The aim is to find the pressure at which the lattice parameter a of CdCu2SnTe4 (I-42m) reaches 6.1252 Å, within 0.0030 Å. This is determined by calculations with LDA in CP2K. The setting can take only the values 0, 0.5, 1 and 1.5 GPa, and no others are available for calculation.

The initial run is made at 0 GPa and gives 6.1628 Å. At this stage the result was too high. It is known that pressure usually shortens the lattice parameters. Accordingly, the search moved to 0.5 GPa, where the calculated value was 6.1436 Å. The straight line through the two most recent points crosses the target at about 0.98 GPa. A run at 1 GPa, the nearest available setting, gives 6.1255 Å. This result lies within the tolerance, and the search ended.